Aim: among 12 crystals of space group P-43m that contain germanium, find one with a Debye temperature of 603.6 K, within 10.0 K. Candidates are calculated one by one with r2SCAN in the unnamed code.

Known mean atomic mass of the candidates:

```json
[
  {"candidate": "Zr3TiNi4Ge4", "mean atomic mass (u)": 70.6},
  {"candidate": "Ta4GeC3", "mean atomic mass (u)": 104.1},
  {"candidate": "SiGe7", "mean atomic mass (u)": 67.1},
  {"candidate": "Ge3Sn5", "mean atomic mass (u)": 101.4},
  {"candidate": "Ge3C5", "mean atomic mass (u)": 34.7},
  {"candidate": "Sc4Au4Ge3Sn", "mean atomic mass (u)": 108.7},
  {"candidate": "Sc4Au4GeSn3", "mean atomic mass (u)": 116.4},
  {"candidate": "Si3Ge5", "mean atomic mass (u)": 55.9},
  {"candidate": "Ge5Sn3", "mean atomic mass (u)": 89.9},
  {"candidate": "Si7Ge", "mean atomic mass (u)": 33.7},
  {"candidate": "Ge3As4", "mean atomic mass (u)": 73.9},
  {"candidate": "GeSn4C3", "mean atomic mass (u)": 72.9}
]
```

Since a higher mean atomic mass has mostly meant a lower Debye temperature for crystals of space group P-43m that contain germanium in earlier results, the next candidate is picked by its mean atomic mass.

1. The first candidate, Sc4Au4Ge3Sn, gives 282.4 K.
2. The result is too low. Next comes Si3Ge5, whose mean atomic mass is lower (55.9 u). It gives 446.9 K.
3. Since the result falls short of the target, the next candidate is chosen with a lower mean atomic mass. This is Si7Ge, with a mean atomic mass of 33.7 u, and its calculation yields 597.2 K.

This crystal is the one the search was looking for.